## Tuning the mean nearest-neighbour distance of Nb2Co2SiGe (P-4m2) by strain along [001] under uniaxial stress

The strain along [001] under uniaxial stress at which Nb2Co2SiGe (P-4m2) has a mean nearest-neighbour distance of 2.4628 Å (tolerance 0.0006 Å) is determined from a series of MACE-MPA-0 calculations with MACE 0.3.16. Calculations are available only at -2.4, -1.2, 0, +1.2 and +2.4 %.

An initial calculation at 0 % gives 2.4682 Å. It is known that stretching a crystal usually moves its atoms apart. As the value so far is too high, the search continued with -1.2 %. The result was 2.4652 Å.

By a linear estimate from the two latest runs, the target lies at about -2.2 %. The run is made at -2.4 %, the nearest possible setting, and gives 2.4625 Å. This satisfies the tolerance for the target value 2.4628 Å, and the search ends after three runs.